At which share of Sb replaced by As does the density of Al2InB3Sb6 (Cm) come to 4.77 g/cm³, to within 0.03 g/cm³? Calculations with PET-OMat-S in UPET are used to answer this. Calculations are available only at the following settings: 0, 16.7, 50, 83.3 and 100 %.

At 100 %, the initial calculation yields 4.61 g/cm³. At the extreme setting used first, the value was too low. This leaves only the settings on one side to be tried. The run at 50 % gives 4.97 g/cm³. From the last two runs, a linear estimate puts the target at about 78 %. Of the settings available, 83.3 % lies closest, and there the result is 4.76 g/cm³. The deviation from the target is within the tolerance, and the search stops here.